Calculations with PBE in CP2K are used to track down the thickness of a film with (001) faces at which the mean nearest-neighbour distance of HfC (rock salt) comes to 2.2530 Å, allowing a margin of 0.0010 Å. Runs are available at 6.9, 11.5, 16.1 and 20.7 Å and at no other settings.

To begin with, a run at 20.7 Å gives 2.2737 Å. The search began at the edge of the range, where the result turned out too high. That narrowed the options to settings on one side only, and the following run, with 16.1 Å, gives 2.2681 Å. Since the last step was on course but too small, the next run is placed further along, at 6.9 Å, and yields 2.2532 Å. This result is close enough to the target of 2.2530 Å, and the search stops.

For reference, all of these runs are collected here in the sequence in which they were made.

```
thickness (Å)  mean nearest-neighbour distance (Å)
20.7                                        2.2737
16.1                                        2.2681
6.9                                         2.2532
```